Crystals that contain tungsten: search for a crystal with the required minimum direct gap

This record covers a search among 12 crystals that contain tungsten for a minimum direct gap of 1.41 eV within 0.04 eV. The minimum direct gap of each candidate was calculated individually, using PBEsol in GPAW 26.7.0. The crystal structures had been relaxed with PBE+D3(BJ) beforehand. For all candidates, the mean atomic mass was available beforehand, as listed below.

```
candidate,structure,mean atomic mass (u)
WMoSeS3,P3m1,75.8
WMoTe2Se2,P-6m2,115.5
W2MoSe3S3,Cm,88.5
W3MoSe5S3,P3m1,94.9
W3MoSe4S4,P-6m2,91.0
WMoSe2S2,Cm,83.6
WMoSe4,Pmma,99.3
WS2,P6_3/mmc,82.7
WMoS4,P-6m2,68.0
W3MoSe8,Pmm2,106.6
W4Se7S,Cm,110.0
WMoSe4,P-3m1,99.3
```

The choice was guided by earlier results for crystals that contain tungsten, among which a higher mean atomic mass mostly went with a smaller minimum direct gap.

W4Se7S was calculated first. Its minimum direct gap came out at 1.17 eV. Since the value fell short of the target, WMoSe4 (Pmma) was chosen for its lower mean atomic mass of 99.3 u. The result was 1.02 eV. The result for WMoSe4 (Pmma) moved away from the target, contrary to the rule of thumb, so the mean atomic mass was not all that counted. The search continued. With the result too low, the search moved to a lower mean atomic mass: WMoSe2S2 (83.6 u), which gave 1.40 eV. The result met the target of 1.41 eV within the tolerance, so this was the crystal being sought.